Biaxial strain in the (001) plane required for a target mean nearest-neighbour distance in TaVRu2 (P4/mmm)

The question is which biaxial strain in the (001) plane brings the mean nearest-neighbour distance of TaVRu2 (P4/mmm) to 2.599 Å, within 0.001 Å. Calculations with PBEsol in SIESTA 5.4.2 answer it. The available settings are limited to -2.25, -1.5, -0.75 and 0 %.

Starting at -2.25 %, the calculation gives 2.591 Å.

The result so far is too low, and stretching a crystal usually moves its atoms apart. This points to -0.75 %, which gives 2.599 Å. The result lies within tolerance. Total: two runs.